## Locating the biaxial strain in the (001) plane at which ZrHfO4 (P-4m2) attains a given volume per atom

The task is to find the biaxial strain in the (001) plane that brings the volume per atom of ZrHfO4 (P-4m2) to 10.943 Å³ within 0.010 Å³. To this end, calculations were performed with PBEsol in VASP 6.6.1. The available settings are limited to 0, +0.5, +1 and +1.5 %, and calculations at intermediate values are not possible.

The initial run was made at +1.5 % and produced 11.208 Å³. The value obtained so far is too high. Since stretching a crystal usually gives it more volume, the next run was made at +1 %, which gives 11.119 Å³.

A linear estimate from the last two results places the target at about +0.01 %. The run was made at 0 %, the closest setting available, and yielded 10.943 Å³. This lies within the tolerance of the target, and the search is concluded after three runs.

The runs described above are listed below in the order in which they were carried out.

| strain (%) | volume per atom (Å³) |
|---|---|
| 1.5 | 11.208 |
| 1 | 11.119 |
| 0 | 10.943 |